We look for the pressure at which GaN (wurtzite) has a band gap of 4.00 eV, within 0.02 eV, and run PBE0@PBE calculations in GPAW to find it. A prior relaxation with PBE provides the crystal structures for these calculations. Runs exist only at the following settings: 0, 2.5, 5, 7.5 and 10 GPa.

We start at 0 GPa and obtain 3.57 eV. The search opens at the extreme setting, and the result falls short of the target. Settings on one side are all that is left, and the next run, at 2.5 GPa, yields 3.69 eV. Drawing a straight line through the last two results, we expect the target at about 9.0 GPa. The run at 10 GPa, the nearest option, yields 4.01 eV. This value falls within the tolerance of the target, so the search ends here after three runs.